At which strain along a shortest lattice vector under uniaxial stress does the band gap of HfSn2Se5S (single layer) come to 0.26 eV, within 0.01 eV? We answer this with PBE runs in CP2K 2026.2. The setup allows runs at -0.5, 0, +0.5 and +1 % and at no other settings.

First run at 0 %: 0.31 eV. That is too high, and one run does not show which way to go. A second run at +0.5 % gives 0.36 eV. From the last two runs a straight line gives roughly -0.50 %. We take -0.5 % as the nearest setting. Result: 0.27 eV. This is within the tolerance, so the search stops here.